This entry records a search for the number of layers at which Ge2SeS (Pmc2_1) attains a minimum direct gap of 1.308 eV to within 0.020 eV, using LDA in SIESTA 5.4.2. The geometries are taken from an earlier relaxation carried out with rev-vdW-DF2. For this question the available runs cover 1, 2, 3 and 4 layers only.

Starting at 3 layers, the calculation gives 1.012 eV.

This is too low, and since a single run does not show which way to go, a second one is made at 1 layer, giving 1.298 eV.

With this the result falls inside the tolerance, so no further runs are needed.